For Mg2NiO3 (Immm) I wanted the strain along [100] under uniaxial stress at which the mean nearest-neighbour distance reaches 2.0730 Å, within 0.0005 Å. I searched for it with PBEsol calculations in the unnamed code. The available settings are -1.5, -1, -0.5 and 0 %. No runs are possible between or beyond these values.

My first run was at 0 %. It gave 2.0836 Å. At this point the result was too high. It is known that stretching a crystal usually moves its atoms apart, and that told me which side to search on. The next setting was −0.5 %, with a result of 2.0802 Å.

Drawing a straight line through the last two results, I expected the target near −1.56 %. The closest setting I could use was −1.5 %, which gave 2.0729 Å. Since this lies within the tolerance, no further runs were needed. The search took three runs in total.

The table below lists every run described above, in the order in which I made them.

\begin{tabular}{lr}
\hline
strain (\%) & mean nearest-neighbour distance (Å) \\
\hline
0 & 2.0836 \\
-0.5 & 2.0802 \\
-1.5 & 2.0729 \\
\hline
\end{tabular}